Calculations with mBJ in VASP were made for one candidate after another, to find among 12 crystals that contain oxygen one with a band gap of 0.746 eV within 0.100 eV. Before these calculations, all structures had been relaxed using PBE.

The known values of mean atomic mass for the candidates were:

| candidate | structure | mean atomic mass (u) |
|---|---|---|
| CaZnCd2O4 | Cm | 49.28 |
| Mg3Zn4CdO8 | Pm | 35.93 |
| Cu2PbO2 | I4_1/amd | 73.26 |
| ScAlGa2O6 | R3 | 30.74 |
| SrZr2SnO6 | Pmm2 | 48.48 |
| LiMg6GaO8 | P4/mmm | 21.91 |
| BeO | wurtzite | 12.51 |
| KLaZr2O6 | Amm2 | 45.64 |
| Rb6AlTlO6 | Cm | 60.01 |
| La2SnPbO6 | R-3 | 69.97 |
| ScIn3O6 | P-3m1 | 48.54 |
| Sr2SiCO6 | R32 | 31.13 |

In earlier results for crystals that contain oxygen, those with a higher mean atomic mass had mostly shown a smaller band gap. The candidates were selected on this basis.

The first candidate was ScAlGa2O6, with a band gap of 5.670 eV. Since the value was above the target, the search moved to a higher mean atomic mass with Cu2PbO2, at 73.26 u, which gave 0.807 eV. The result matched the target of 0.746 eV within the tolerance, so this crystal was the one sought.